Finding a crystal with a target magnetocrystalline anisotropy energy among crystals that contain iron

Among 8 crystals that contain iron, which has a magnetocrystalline anisotropy energy of 1.713 meV/atom, within 0.008 meV/atom? To find out, we calculated the magnetocrystalline anisotropy energy of one candidate at a time with LDA in GPAW 26.7.0. Below, the candidates are listed together with their orbital moment of the most magnetic element from earlier calculations.

```
candidate,structure,orbital moment of the most magnetic element (μB)
FeNi,P4/mmm,0.0667
FeCu,P4/mmm,0.0691
MnFe3Co2,P-3m1,0.0629
MnFe,CsCl type,0.0407
Fe2CoGe,F-43m,0.0474
FePt,P4/mmm,0.0831
Ti2MnAl2FePt2,P-4m2,-0.0129
MnFe2Co,P4/mmm,0.0574
```

Among crystals that contain iron, a higher orbital moment of the most magnetic element mostly goes with a higher magnetocrystalline anisotropy energy, according to earlier results. This guides which candidate to try next. A first calculation for FeNi gives 0.069 meV/atom. Since the result is too low, we moved to a higher orbital moment of the most magnetic element and calculated FePt (0.0831 μB), obtaining 1.715 meV/atom. That matches the target of 1.713 meV/atom, so this is the crystal sought, found after two runs.